# Finding the share of In replaced by Al that gives In4As3P (Amm2) the wanted volume per atom

Question for this entry: at which share of In replaced by Al does the volume per atom of In4As3P (Amm2) come to 24.42 Å³ (within 0.30 Å³)? I answer it with SevenNet-l3i5 runs in SevenNet 0.13.0. I can only run the calculations at 0, 25, 50, 75 and 100 %.

First setting tried: 50 %. Result: 25.67 Å³. Above target. One run is not enough to choose a direction, so next is 100 %, giving 22.72 Å³. A straight line through the last two runs reaches the target at about 71 %. The nearest setting available is 75 %, which gives 24.30 Å³. That matches 24.42 Å³ within tolerance. Done.